## Search over biaxial strain in the (10-10) plane for a target Fermi velocity of Ru (hcp)

Target: a Fermi velocity of 6.822 ×10⁵ m/s (tolerance 0.009 ×10⁵ m/s) for Ru (hcp), to be reached by adjusting the biaxial strain in the (10-10) plane. Method PW91, code SIESTA. Only the settings -2.4, -1.6, -0.8 and 0 % are available for runs.

Run 1, at 0 %: 6.654 ×10⁵ m/s.

The value from the first run, taken at a range limit, is under the target. The search continues on the one open side with −1.6 %, which gives 6.801 ×10⁵ m/s.

Still short of the target in the same direction, so the next run is at −2.4 %. It gives 6.827 ×10⁵ m/s.

This matches the target within tolerance. Three runs in total.

For reference, the runs described so far, in the order they were made:

| strain (%) | mean Fermi velocity (×10⁵ m/s) |
|---|---|
| 0 | 6.654 |
| −1.6 | 6.801 |
| −2.4 | 6.827 |